Target: a band gap of 4.258 eV for Sr2HfTiO6 (I4/m), with a tolerance of 0.004 eV. We vary the shear strain between [001] and [110] and calculate each case with HSE06 in VASP 6.6.1. Any run has to use one of 0, +1.5, +3 and +4.5 %. Settings in between are not available.

Starting from 0 %, we obtain 4.267 eV. The first run used an end of the available range and gave a value above the target. Only settings on one side remain, so +1.5 % is run next. It gives 4.258 eV. That is within the tolerance, so the search stops here.